Task: find the pressure at which the minimum optical phonon frequency of NiPt (P4/mmm) reached 198.7 cm⁻¹, within 1.0 cm⁻¹. Calculations were run with MEAM in LAMMPS 22 Jul 2025. Runs were possible only at 0, 4, 8 and 16 GPa.

Started at 0 GPa. Result: 184.1 cm⁻¹.
The result of the first run, made at an end of the range of settings, was too low. That left only the settings on one side. 4 GPa was tried next and gave 191.4 cm⁻¹.
Fitting a straight line to the last two runs gave about 8.0 GPa. The closest setting on hand, 8 GPa, was run next and gave 198.4 cm⁻¹.
That met the target within the tolerance. The search was closed after three runs.